Which biaxial strain in the (111) plane gives Ta (bcc) the wanted density

Search over the biaxial strain in the (111) plane for Ta (bcc), target density 16.658 g/cm³, tolerance 0.010 g/cm³. Method r2SCAN, program GPAW. The calculations can be done at -0.5, 0, +0.5 and +1 % and at no other settings.

The first calculation, at 0 %, yields 16.572 g/cm³.

So far the value is too low. The next run uses -0.5 %, chosen because stretching a crystal usually lowers its density. It gives 16.653 g/cm³.

That meets the target 16.658 g/cm³ within tolerance. Search stopped after two runs.